The question: at which biaxial strain in its plane does the band gap of AlSe (single layer) reach 3.442 eV, within 0.010 eV? Calculations with GLLB-SC in GPAW answer it. The atomic positions and cells had already been relaxed with r2SCAN. Only the settings -2, -1, 0, +1 and +2 % are open to us.

First run: at 0 %, the result is 3.403 eV. This value is too low. One run does not show which way to go. So a second run is made at −2 %, and it gives 3.515 eV. By a linear estimate, the target lies at about −0.7 %. The nearest setting available is −1 %, which yields 3.475 eV. The search ends without a match. Settings −1 % and 0 % sit next to each other. Their results enclose 3.442 eV. Neither is close enough. The best run is −1 %, giving 3.475 eV. A linear estimate places the target at about −0.5 %.